On the dependence of the shortest interatomic distance of Be (hcp) on isotropic strain

For Be (hcp), we seek the isotropic strain that brings the shortest interatomic distance to 2.212 Å, allowing a deviation of 0.005 Å. The values come from unnamed-code calculations with PBE. Calculations are available at -5.21, -0.57, 0, +2.77 and +3.04 % and at no other settings.

The first run, at +3.04 %, gives 2.278 Å.
It is known that stretching the lattice lengthens the bonds. Given a value that is too high, the search turns to +2.77 %, where the result is 2.272 Å.
Fitting a straight line to the last two runs gives an estimate of about +0.07 % for the target. With 0 % as the nearest available setting, the result is 2.211 Å.
This lies within the tolerance of the target, and the search ends after three runs.